This section determines the biaxial strain in the (001) plane for which Co2RhRu (Cmmm) has a maximum atomic spin moment of 0.960 μB, with a tolerance of 0.005 μB. The calculations were done with FLEUR at the PBE level. The crystal structures had been relaxed with PBEsol before these calculations. Runs are limited to -0.8, 0, +0.8 and +1.6 %.

A first calculation at -0.8 % yields 0.897 μB.

Starting from an end setting gave a result that is too low. The search therefore proceeds in the one direction left open, to +0.8 %, where the result is 0.959 μB.

The deviation from the target is within the tolerance, which ends the search.